This section looks at the lattice parameter b of ZrHfCl8 (P2). We look for the share of Cl replaced by Br where it equals 7.390 Å, within 0.020 Å. All runs use PBE+D3(BJ) in VASP 6.6.1. The runs are limited to 0, 25, 50, 75 and 100 %.

The first result, at 50 %, is 7.654 Å. The value is too high. With only one run, we do not know which direction helps. We try 0 % next and get 7.395 Å. That is close enough to the target of 7.390 Å. The search stops here.